Search among 12 crystals that contain lutetium for a volume per atom of 10.19 Å³, within 0.30 Å³. Method: PBE in CP2K 2026.2, one candidate per run.

The mean atomic mass of each candidate is already known:

| candidate | mean atomic mass (u) |
|---|---|
| LuFePO (P4/nmm) | 69.4 |
| LuS (zinc blende) | 103.5 |
| LuS (NiAs type) | 103.5 |
| LuAl2GaO6 (R3) | 39.5 |
| LuAl3C3 (P6_3/mmc) | 41.7 |
| LuSc3Os8 (P3m1) | 152.6 |
| Lu3ScOs8 (P3m1) | 174.3 |
| LuRh3B2 (P6/mmm) | 84.2 |
| LuAlO3 (R3m) | 50.0 |
| LuNi2Ge2 (I4/mmm) | 87.5 |
| Lu2InSbO6 (R3) | 68.3 |
| LuS (rock salt) | 103.5 |

The choice relies on earlier results for crystals that contain lutetium: where the mean atomic mass is higher, the volume per atom is mostly larger.

The search begins with LuS (zinc blende), which gives 26.41 Å³. Too high. Next is LuAl3C3, with the lower mean atomic mass of 41.7 u, giving 12.20 Å³. A candidate with a lower mean atomic mass should bring the value down. The next one is LuAl2GaO6, whose mean atomic mass is 39.5 u, and it gives 10.28 Å³. This crystal is the one sought. Search complete.